# Tuning the volume per atom of Co3NiSi8 (C2/m) by biaxial strain in the (001) plane

Using PBEsol in VASP, we looked for the biaxial strain in the (001) plane at which the volume per atom of Co3NiSi8 (C2/m) comes to 12.50 Å³, allowing a deviation of 0.01 Å³. Calculations are available only at -1, -0.5, 0, +0.5 and +1 %, so the answer is limited to these settings.

The first run, at 0 %, gives 12.56 Å³.

The value so far is too high, and since stretching a crystal usually gives it more volume, the next run moved to -0.5 %, which gave 12.50 Å³.

This meets the target: at -0.5 % the value is 12.50 Å³, after two runs in total.